The aim is to find the pressure at which SiS2 (P3_221) has a density of 2.611 g/cm³ (tolerance 0.010 g/cm³). Calculations were run with PET-OMAD-S in UPET. The available settings are limited to 0, 1.5, 3 and 4.5 GPa.

Starting at 0 GPa, the value obtained is 2.433 g/cm³.

It is known that pressure raises the density. As the value at this point was too low, 1.5 GPa was chosen next and returned 2.531 g/cm³.

From a linear estimate the target should lie at roughly 2.7 GPa. The run is made at 3 GPa, the closest available setting, and returns 2.618 g/cm³.

That lies close enough to 2.611 g/cm³, and the search stops after three runs.

Below is a complete list of the runs described in this section, in chronological order.

```
pressure (GPa),density (g/cm³)
0,2.433
1.5,2.531
3,2.618
```